My question here is simple: what biaxial strain in the (001) plane brings the strain normal to the plane of Y2Sc2InN5 (I4mm) to -1.3 %, give or take 0.2 %? To find out, I ran PBEsol calculations in Quantum ESPRESSO 7.5. Only the following settings could be computed: -2, -1, +1 and +2 %.

At -2 %, the result is 2.2 %. So far the value was too high. It is well established that a crystal that is stretched in a plane usually gets thinner across it, so the next setting to try was +1 %, and it gave -0.8 %.

The last step helped but was not enough. Going on to +2 %, I obtained -1.4 %. That is close enough to the target of -1.3 %, so the search ends after three runs. Between the runs, an interpolation puts the exact value of -1.3 % at roughly +1.83 %.

Here is the full record of those runs, in the order they were made.

```
strain (%)  normal strain (%)
-2                        2.2
1                        -0.8
2                        -1.4
```